**Searching among single layers for a chosen ionisation energy**

There are 13 single layers to choose from, and the target is an ionisation energy of 5.53 eV, within 0.10 eV. Each candidate gets its own HSE06@PBE calculation in GPAW 26.7.0. These values rest on structures that had already been relaxed with a different method, PBEsol. For every candidate, the band gap is known from previous calculations:

```
candidate,band gap (eV)
Hf2SeS3,1.6
Ga3Tl3Se4S2,2.0
NbAgCl6,3.0
HgGeBr6,2.5
CdBiSe2Cl,1.5
MoTe4Br,1.5
Pt2Se3S,2.0
CdSe,1.0
ZnSiCl6,5.4
ZrSnN2Cl2,2.6
GeI2,2.8
GeBr2,3.1
ZnSnBr6,3.2
```

For single layers, earlier calculations suggest that the ionisation energy is mostly higher when the band gap is larger. The choice of candidates follows that trend.

The search starts with Pt2Se3S, which gives 6.24 eV. Since the value is above the target, CdSe follows, its band gap of 1.0 eV being smaller. It returns 5.51 eV. This is the crystal the search was looking for, found after two runs.